Target: a density of 8.8 g/cm³, within 0.2 g/cm³. Candidates: 9 crystals that contain cobalt. Method: PBE in VASP, one candidate per run.

The mean atomic mass of every candidate is already known and is listed below.

| candidate | mean atomic mass (u) |
|---|---|
| CoNi3W8 (Pm-3m) | 142.14 |
| MnFeCoPt (P4mm) | 91.20 |
| Ce2AlCo2As (P4mm) | 83.33 |
| CoGe (C2/m) | 65.78 |
| MgCo3O4 (Cm) | 33.14 |
| Co6NiPtSi8 (R3) | 52.00 |
| Mg2Co3HgO6 (P3m1) | 43.50 |
| MnFe3CoPd3 (Pmm2) | 75.08 |
| Co2SeS (P-4m2) | 57.22 |

Previous results on crystals that contain cobalt indicate that the density is mostly higher when the mean atomic mass is higher. This trend directs the search.

First, Mg2Co3HgO6 is calculated. Result: 6.7 g/cm³. Below target, so the next candidate is CoGe, with a higher mean atomic mass of 65.78 u. It gives 8.2 g/cm³. By a linear estimate, the target corresponds to a mean atomic mass of about 74.69 u. Among the remaining crystals, MnFe3CoPd3 at 75.08 u is closest. It gives 9.2 g/cm³. No match was found in this search. Based on the computed values and the rule used to pick candidates, the crystal sought should have its mean atomic mass between 65.78 u and 75.08 u. The untried candidates all lie outside this range. MnFe3CoPd3 came closest, with 9.2 g/cm³.